Using LAMMPS with MEAM, we calculate the Debye temperature of 9 crystals that contain cobalt, one at a time, looking for a value of 455.53 K within 3.00 K. Earlier calculations give the volume per atom of each candidate, as listed in the table below.

| candidate | structure | volume per atom (Å³) |
|---|---|---|
| CoCu3 | Cu3Au type | 11.79 |
| FeCo8 | I4/mmm | 11.17 |
| Fe3CoNi8 | C2/m | 11.24 |
| MnFe2Co | Imma | 11.61 |
| Co5Pd | P4/mmm | 11.73 |
| CoNi | P4/mmm | 11.01 |
| Fe3CoNi2 | P4/mmm | 11.47 |
| FeCo2Ni | Pmm2 | 11.25 |
| Fe4Co3Ni | Cmmm | 11.62 |

Previous work on crystals that contain cobalt shows that a larger volume per atom mostly comes with a lower Debye temperature, which gives us a sensible order in which to try the candidates. The first candidate is Fe3CoNi8, whose Debye temperature comes out at 488.56 K. Too high. A larger volume per atom should help, so Fe3CoNi2 is next, with a volume per atom of 11.47 Å³. It gives 418.35 K. To bring the value up, we pick a crystal with a smaller volume per atom: FeCo2Ni, at 11.25 Å³. This gives 457.05 K. This crystal meets the requirement, so no further candidates need to be checked.